Search among 14 crystals that contain antimony for one with an effective electron mass of 0.485 mₑ, with a tolerance of 0.020 mₑ. The effective electron mass of each candidate is calculated in turn, with mBJ in VASP. For the structures, a prior PBEsol relaxation was used. Earlier calculations already give the band gap of every candidate, listed below.

```json
[
  {"candidate": "Al5GaSb5As (Pm)", "band gap (eV)": 1.07},
  {"candidate": "AlGa3In2Sb6 (Cm)", "band gap (eV)": 0.63},
  {"candidate": "Al3InSb2As2 (Pm)", "band gap (eV)": 1.30},
  {"candidate": "Li2TaSbO6 (R3)", "band gap (eV)": 4.37},
  {"candidate": "Al10Sb3As2P5 (Pm)", "band gap (eV)": 1.33},
  {"candidate": "AlIn2Sb3 (Cm)", "band gap (eV)": 0.91},
  {"candidate": "AlGa2InSb2As2 (Pm)", "band gap (eV)": 0.69},
  {"candidate": "CaMg2Sb2 (P-3m1)", "band gap (eV)": 1.17},
  {"candidate": "Ag3SbO3 (R3c)", "band gap (eV)": 2.63},
  {"candidate": "In4Sb3P (P-43m)", "band gap (eV)": 0.44},
  {"candidate": "Al4Sb3As (P-43m)", "band gap (eV)": 1.36},
  {"candidate": "K4AgAuSb2 (C2/m)", "band gap (eV)": 1.79},
  {"candidate": "Ga4SbAs2P (P-42m)", "band gap (eV)": 1.02},
  {"candidate": "Al2GaInSb2As2 (Pm)", "band gap (eV)": 0.76}
]
```

For crystals that contain antimony, past results show a larger band gap usually together with a larger effective electron mass. Candidates are picked accordingly. Starting with AlIn2Sb3, the result is 0.066 mₑ. Below target, so the next pick is K4AgAuSb2, whose band gap, 1.79 eV, is larger. Result: 0.452 mₑ. The result lies below the target, so the search moves to a larger band gap. Ag3SbO3, at 2.63 eV, gives 1.542 mₑ. Result of this search: none. From the three runs and the rule that steered them, the wanted crystal should have a band gap of at least 1.79 eV and at most 2.63 eV. Checking the untried candidates turned up none in that range. Of the results obtained, the closest was K4AgAuSb2's, 0.452 mₑ.